### Setting the Fermi velocity of MgGeBiP (R3m) with the strain along [1-100] under uniaxial stress: a worked example

Here is our question. At which strain along [1-100] under uniaxial stress does the Fermi velocity of MgGeBiP (R3m) reach 7.60 ×10⁵ m/s, within 0.02 ×10⁵ m/s? We answer it with PBE calculations in Quantum ESPRESSO 7.5. Only the following settings can be chosen for a run: -1.6, -0.8, 0, +0.8 and +1.6 %.

We begin at -0.8 %. The first run gives 7.65 ×10⁵ m/s.

This value is too high. One run does not tell us which way to go. So we make a second run at +0.8 %, which gives 7.47 ×10⁵ m/s.

Draw a straight line through the last two runs. It reaches the target at about -0.36 %. The nearest available setting is 0 %, which gives 7.57 ×10⁵ m/s.

The search ends without a match. The target is 7.60 ×10⁵ m/s. It lies between the results for -0.8 % and 0 %, which are neighbouring settings. Neither result is within the tolerance. 0 % comes closest, with 7.57 ×10⁵ m/s. By linear interpolation, the target would be reached at about -0.30 %.